AlGaIn4P6 (Pm): tuning the volume per atom through the strain along [100] under uniaxial stress

The task is to find the strain along [100] under uniaxial stress that brings the volume per atom of AlGaIn4P6 (Pm) to 23.51 Å³, within 0.03 Å³. Each run is a calculation with PET-MAD-S 1.6 in UPET. Calculations are available only at the following settings: -3, -1.5, 0, +1.5 and +3 %.

The first setting is 0 %. It gives 23.83 Å³. The current value is too high. We recall that stretching a crystal usually gives it more volume. This points to −1.5 % as the next setting, and the calculation gives 23.66 Å³.

Drawing a straight line through the last two points, we expect the target near −2.8 %. The run at −3 %, the nearest setting, gives 23.49 Å³. This is within the tolerance. No further run is needed.